Question: which of 11 crystals that contain hafnium reaches a maximum zone-centre phonon frequency without LO shift of 235.94 cm⁻¹, within 20.00 cm⁻¹? Candidates are taken one by one and calculated with SevenNet-0 in SevenNet.

The mean nearest-neighbour distance of each candidate is known from earlier calculations:

```
candidate   structure  mean nearest-neighbour distance (Å)
HfTaSi2Ge2         C2                                2.664
Sr2HfRuO6        C2/m                                2.129
HfTiSe4            Pc                                2.562
HfNbO4         P2_1/c                                2.078
Hf2InAgO6       I-42m                                2.151
HfGeO4           Cmmm                                1.951
SrHfGa2O6         R32                                2.019
HfCo2PtSi4         Pm                                2.378
Sr2HfTiO6        Pmm2                                2.104
Hf3Ge3N8          P-6                                1.917
KHf2InO6       P4/mmm                                2.209
```

To choose among the candidates, we use what earlier results show for crystals that contain hafnium: a larger mean nearest-neighbour distance mostly comes with a lower maximum zone-centre phonon frequency without LO shift.

1. The search begins with Hf3Ge3N8, whose maximum zone-centre phonon frequency without LO shift is 806.43 cm⁻¹.
2. Since the value lies above the target, we take HfTiSe4, whose mean nearest-neighbour distance is larger at 2.562 Å. Its result is 229.60 cm⁻¹.

This crystal is the one that was looked for, so the search stops here.